## Finding the biaxial strain in the (001) plane that gives W3Mo3B2P2 (Amm2) a chosen density

We want to find the biaxial strain in the (001) plane at which W3Mo3B2P2 (Amm2) has a density of 12.289 g/cm³, give or take 0.030 g/cm³. To do so, we run calculations with PBEsol in GPAW 26.7.0. Only the following settings can be computed: -2, -1, 0, +1 and +2 %.

The search opens at +1 %, with a result of 11.984 g/cm³. The value so far is too low. Since stretching a crystal usually lowers its density, the next setting to try is 0 %, on the side this points to. It gives 12.133 g/cm³.

Drawing a straight line through the two most recent results points to about −1.0 %. We take the closest setting, −1 %, and get 12.278 g/cm³. That result lies within the tolerance, and the search ends here, after three runs.

A summary of all these runs, in the order in which they were made, is given in the table.

| strain (%) | density (g/cm³) |
|---|---|
| 1 | 11.984 |
| 0 | 12.133 |
| −1 | 12.278 |